For GaIn4Sb5 (Imm2), the strain along [001] under uniaxial stress is sought at which the mean nearest-neighbour distance equals 2.747 Å within a tolerance of 0.001 Å. The calculations use PET-OMAD-S in UPET. At settings other than -2.4, -1.2, 0, +1.2 and +2.4 %, no runs could be done.

A first run is made at 0 %. It gives 2.752 Å. It is known that stretching a crystal usually moves its atoms apart. With the current value too high, the search therefore moves to −2.4 %, where the result is 2.747 Å. The result therefore agrees with the target of 2.747 Å within the tolerance, and no further run is needed.